r2SCAN calculations with GPAW 26.7.0 locate the share of Hg replaced by Cd giving ZnHgS2 (Cm) a band gap of 1.36 eV (tolerance 0.05 eV). The accessible settings are restricted to 0, 33.3, 66.7 and 100 %.

The run at 66.7 % returns 1.67 eV.
Too high, but the trend is not yet known. A second run at 100 % yields 2.02 eV.
Linear estimation puts the target at about 37 %. The nearest setting available is 33.3 %, giving 1.37 eV.
This meets the target of 1.36 eV within tolerance, ending the search after three runs.